# Finding the biaxial strain in the (001) plane that gives ZnGeP2 (I-42d) a chosen density

Which biaxial strain in the (001) plane gives ZnGeP2 (I-42d) a density of 4.23 g/cm³, within 0.01 g/cm³? To find out, we calculate the density with r2SCAN in VASP at several settings. We can carry out runs at -3, -2, -1 and 0 % and at no other settings.

The first run, at −2 %, gives 4.28 g/cm³.

So far the value is too high. Physics gives a clear hint here: stretching a crystal usually lowers its density. Following that hint, we move to 0 % and obtain 4.18 g/cm³.

A straight line through the last two runs reaches the target at about −1.0 %. The nearest setting available is −1 %, which gives 4.23 g/cm³.

That is close enough to the target of 4.23 g/cm³, so we stop.